# SrO (rock salt): setting the volume per atom by biaxial strain in the (001) plane

The question is which biaxial strain in the (001) plane brings the volume per atom of SrO (rock salt) to 17.25 Å³, within 0.03 Å³. Calculations with rigid-ion Morse in LAMMPS 22 Jul 2025 answer it. Runs are possible only at 0, +0.75, +1.5 and +2.25 %.

The search starts at +2.25 %. The result is 17.67 Å³. The value so far is too high. It is known that stretching a crystal usually gives it more volume. This points to +0.75 %. The run there gave 17.24 Å³. The value falls inside the tolerance. The search took two runs in all.